Question: at which pressure does the lattice parameter c of NiCu7Ag2Pt2 (Pmmm) reach 11.019 Å, within 0.020 Å? Calculations with EAM in LAMMPS answer it. The accessible settings are limited to 0, 4, 8, 12 and 16 GPa.

The first run, at 12 GPa, gives 10.937 Å. 4 GPa is chosen next, because the value is too low and pressure usually shortens the lattice parameters. It gives 11.150 Å.

The last two runs give a linear estimate of about 8.9 GPa. At 8 GPa, the nearest available setting, the result is 11.032 Å. This lies within the tolerance of the target, so no further run is needed. Total: three runs.